The question is at which biaxial strain in its plane the mean nearest-neighbour distance of WSeS (single layer) reaches 2.4470 Å, within 0.0020 Å. Calculations with PBEsol in GPAW 26.7.0 answer it. The only settings that can be computed are -1.5, 0, +1.5 and +3 %.

The first run is at +1.5 %. It gives 2.4527 Å. The last value was too high. It is known that stretching a crystal usually moves its atoms apart. We therefore try -1.5 %. With this setting the result is 2.4342 Å. A straight line through the last two runs reaches the target at about +0.6 %. The nearest available setting is 0 %. It gives 2.4430 Å. The settings 0 % and +1.5 % are neighbours. The target of 2.4470 Å lies between their results. Neither result is within the tolerance. The closer one comes from 0 %, with 2.4430 Å. A straight line between the two results reaches the target at about +0.6 %.